# Mean nearest-neighbour distance of Ba2CaTeO6 (Fm-3m) as a function of pressure

The aim was to find the pressure that brings the mean nearest-neighbour distance of Ba2CaTeO6 (Fm-3m) to 2.175 Å, within 0.003 Å. I calculated it with PBE in the unnamed plane-wave code. My runs can be set up at 0, 3, 6 and 12 GPa and nowhere else.

I started at 0 GPa, which gives 2.199 Å.

So far the value is too high. Since pressure usually brings the atoms closer together, I moved to 6 GPa, which gives 2.169 Å.

The target lies between the results at 0 GPa and 6 GPa, so I ran 3 GPa, which lies between them. It gives 2.183 Å.

The target of 2.175 Å lies between the results for 3 GPa and 6 GPa, two neighbouring settings, but neither result is within the tolerance. The closer of the two is 6 GPa, with 2.169 Å. A straight line between the two results reaches 2.175 Å at about 4.7 GPa.